### Screening crystals of two elements by minimum direct gap

Aim: among 9 crystals of two elements, find one with a minimum direct gap of 2.8 eV, within 0.1 eV. Candidates are calculated one by one with r2SCAN+rVV10 in VASP 6.6.1. The structures had been relaxed beforehand with r2SCAN.

The mean atomic mass of each candidate is already known and is listed below.

\begin{tabular}{lrr}
\hline
candidate & structure & mean atomic mass (u) \\
\hline
ZrS2 & Pca2\_1 & 52 \\
WO3 & P6/mmm & 58 \\
CdO2 & Pa-3 & 48 \\
NaN3 & P4/mmm & 16 \\
ZrO2 & I4\_1/amd & 41 \\
FeAs2 & Pnnm & 69 \\
BP & R-3m & 21 \\
Si3Ge & R3m & 39 \\
Si5Ge7 & Cm & 54 \\
\hline
\end{tabular}

Earlier results suggest a rule for crystals of two elements. Those with a higher mean atomic mass mostly show a smaller minimum direct gap, and the next candidate is picked accordingly.

The first candidate is NaN3, with a minimum direct gap of 3.0 eV.

Above the target, so the search moves to a higher mean atomic mass. BP, with 21 u, gives 2.8 eV.

The crystal matches the target of 2.8 eV, so no further crystals need checking.